**Mo (bcc): steering its density of states near the Fermi level with the thickness of a film with (110) faces**

We look for the thickness of a film with (110) faces that gives Mo (bcc) a density of states near the Fermi level of 0.844 states/eV per atom, within 0.010 states/eV per atom, using PW91 calculations in VASP. The atomic positions and cell shapes were taken from PBE relaxations done beforehand. The available runs cover 6.7, 11.2, 15.6 and 20.1 Å and nothing in between.

We start at 20.1 Å and obtain 0.793 states/eV per atom. With the first run at an extreme setting already falling short, the search can move in one direction only. It continues with 11.2 Å and obtains 0.849 states/eV per atom. The value meets the target of 0.844 states/eV per atom within the tolerance. The search is complete after two runs.